**Searching crystals that contain antimony for a target minimum direct gap**

Target: a minimum direct gap of 2.327 eV, within 0.070 eV. Candidates: 9 crystals that contain antimony. Method: B3LYP in VASP 6.6.1, one candidate per run. The geometries used here were relaxed with PBE in an earlier step.

For guidance, the mean atomic mass of each candidate is given here.

| candidate | structure | mean atomic mass (u) |
|---|---|---|
| In8Sb3As3P2 | P3m1 | 98 |
| LaZnSbO | P4/nmm | 86 |
| AlSb | wurtzite | 74 |
| Al8Sb3As3P2 | P3m1 | 54 |
| Al2InSb2As | P3m1 | 81 |
| Ga3SbAsP | Imm2 | 73 |
| Al2GaSb2As | P3m1 | 74 |
| GaSb | wurtzite | 96 |
| Al3SbAsP | Imm2 | 51 |

For crystals that contain antimony, earlier results show mean atomic mass and minimum direct gap mostly moving in opposite directions. A higher mean atomic mass therefore points to a smaller minimum direct gap. The search starts with In8Sb3As3P2, which gives 0.351 eV. Below the target. Next is Al3SbAsP, whose mean atomic mass is lower at 51 u, giving 2.332 eV. This crystal is the one sought, and the search ends.